Which of these 10 crystals of space group R3m that contain nitrogen has a Young's modulus of 388.93 GPa, give or take 10.00 GPa? We work through them one by one with PET-OMat-S runs in UPET. Below is the volume per atom per candidate, as found in earlier calculations.

| candidate | volume per atom (Å³) |
|---|---|
| ZrHf4CN4 | 11.949 |
| Al4AsP2N | 18.741 |
| Y3Sc3GaN7 | 12.626 |
| ScGaIn3N5 | 14.963 |
| HfTiN2 | 13.481 |
| HfTi4CN4 | 10.191 |
| TaWN | 12.794 |
| Nb4MoCN4 | 11.035 |
| ZrWSiN | 14.467 |
| Al2In2AsN5 | 13.482 |

Earlier work on crystals of space group R3m that contain nitrogen suggests a rule of thumb: where the volume per atom is larger, the Young's modulus is mostly lower. We follow it here.

Starting with ZrWSiN: 52.92 GPa.

That falls short. Trying a smaller volume per atom with HfTi4CN4 (10.191 Å³) gives 395.26 GPa.

This is the crystal we were looking for, found after two runs.